Among 9 crystals that contain scandium, we look for one with a formation energy of -0.89 eV/atom, within 0.10 eV/atom, calculating the formation energy with PBE+rVV10L in VASP 6.6.1 for one candidate at a time.

Earlier calculations give the volume per atom for every candidate, as summarised in the following table.

\begin{tabular}{lrr}
\hline
candidate & structure & volume per atom (Å³) \\
\hline
Sc3InN4 & Pm-3m & 11.844 \\
Sc2O3 & R-3c & 11.849 \\
ScGe2SbSe5 & P3m1 & 24.280 \\
KMgScN2 & P-4m2 & 19.265 \\
YScInN3 & P3m1 & 12.962 \\
Sc2Ge2Se5 & P-3m1 & 23.720 \\
ScAlGa2N4 & P-42m & 12.088 \\
Sc4AlInN6 & Cmmm & 11.287 \\
ScAlO3 & R3c & 9.955 \\
\hline
\end{tabular}

We are guided by earlier results for crystals that contain scandium, in which a larger volume per atom mostly came with a higher formation energy.

First in line is YScInN3. Its formation energy is -1.17 eV/atom.

Since the value is too low, the next candidate should have a larger volume per atom. We chose KMgScN2, with 19.265 Å³, and found -0.84 eV/atom.

This meets the target of -0.89 eV/atom within the tolerance, so the search ends with this crystal.